The question for Rb3BrO (Pm-3m) is at which share of Rb replaced by Cs its mean nearest-neighbour distance reaches 3.017 Å, within 0.007 Å. We are answering it with PBE calculations in VASP. Only 0, 16.7, 50, 83.3 and 100 % are open to us as settings for the runs.

We started at 50 % and got 3.081 Å. Too high so far. To see which way the value moves, we ran a second point at 100 % and got 3.188 Å. The linear estimate from the two most recent runs is about 20 %, so we went to the nearest available setting, 16.7 %. That gives 3.038 Å. Following a straight line through the last two runs, the target should be near 5 %. At 0 %, the nearest setting available, we get 3.020 Å. This meets the target of 3.017 Å within the tolerance, and the search is finished.